The question addressed here is at which pressure the density of HfO2 (P4_2/nmc) equals 10.27 g/cm³ to within 0.02 g/cm³. Calculations with PBE in Quantum ESPRESSO 7.5 are used to answer it. The available runs are restricted to the settings 0, 2, 4 and 8 GPa.

At 4 GPa, the first run yields 10.51 g/cm³.

As the current value is too high and pressure raises the density, the search moves to 0 GPa. The result there is 10.28 g/cm³. This lies within the tolerance, and the search is complete after two runs.